Progress report: searching crystals of space group Cmm2 for a given Young's modulus

Among 9 crystals of space group Cmm2, I am looking for one with a Young's modulus of 289 GPa, within 8 GPa. I calculate the Young's modulus one candidate at a time with PET-OMat-S in UPET 0.3.1. Before choosing, I collected the formation energy of each candidate from earlier calculations, as shown in the following table.

```
candidate     formation energy (eV/atom)
Ca2MgZnI2N2                        -0.77
Nb5W3                              -0.02
Mg3Zn3Cd2Te8                       -0.62
Ca2MgCdI2N2                        -0.72
Mg3Zn3Cd2Se8                       -0.88
ZrFe3Mo3Si6                        -0.33
Co5Ir3                              0.04
Mg3Zn3Cd2S8                        -0.99
CaMg2CdI2N2                        -0.65
```

Among crystals of space group Cmm2, earlier results show that a higher formation energy mostly goes with a higher Young's modulus. I let this guide which candidate to try.

First I calculated Mg3Zn3Cd2Te8, and the Young's modulus is 40 GPa.

Since the result is too low, I moved to Co5Ir3, whose formation energy is higher at 0.04 eV/atom. The result is 286 GPa.

This crystal meets the target of 289 GPa, and I stopped the search here.